At which biaxial strain in the (110) plane does the density of ZrGeO4 (I-4m2) come to 5.253 g/cm³, within 0.009 g/cm³? I tried to answer this with LDA calculations in Quantum ESPRESSO. I could only run the calculations at -1.5, 0, +1.5 and +3 %, so the answer has to come from those settings.

My first run, at 0 %, gives 5.182 g/cm³.

So far the value was too low. It is well established that stretching a crystal usually lowers its density, so the next setting to try was -1.5 %, and it gave 5.248 g/cm³.

This is within the tolerance, so the search is over.